For TeO3 (R-3c), we search for the pressure that gives a density of 6.07 g/cm³ within 0.06 g/cm³. The runs use PBE+D3(BJ) in CP2K 2026.2. Calculations are available only at 0, 5, 10 and 15 GPa.

We start at 0 GPa. This gives 5.93 g/cm³. So far the value is too low. The next setting is 5 GPa, chosen because pressure raises the density. It gives 6.24 g/cm³. Results for 0 GPa and 5 GPa enclose the target of 6.07 g/cm³. These settings are neighbours, and both miss the tolerance. The best result is 5.93 g/cm³, for 0 GPa. Interpolating linearly gives an estimate of about 2.3 GPa.